For Ti4V3MoN4 (Pmm2), the biaxial strain in the (010) plane is sought at which the strain normal to the plane equals -1.37 % to within 0.10 %. The calculations use PBEsol in Quantum ESPRESSO. The available settings are limited to -3, -1.5, +1.5 and +3 %, and no runs can be made at other values.

The initial run at -3 % gives a value of 1.53 %.

The value obtained is too high. Physically, a crystal that is stretched in a plane usually gets thinner across it. The search accordingly proceeds to -1.5 %, with a result of 0.75 %.

Drawing a straight line through the last two results places the target at about +2.6 %. The run is made at +3 %, the nearest setting, and gives -1.38 %.

The result lies within the tolerance of the target value, so the search is complete after three runs.